The question considered here is which strain along [111] under uniaxial stress brings the volume per atom of GaSb (zinc blende) to 28.0 Å³, to within 0.1 Å³. It is answered by calculations in UPET with PET-OMAD-S. Runs were possible at -3, -1.5, 0, +1.5 and +3 % only, and the discussion below is confined to these settings.

The search begins at 0 %, where the result is 28.5 Å³. At -1.5 %, the calculation gives 28.3 Å³. This setting was selected because the preceding value was too high and because stretching a crystal usually gives it more volume. A linear estimate based on the last two runs places the target near -3.8 %. The closest setting that can be used is -3 %, and there the result is 28.0 Å³. This lies within the tolerance, and the search therefore ends after three runs.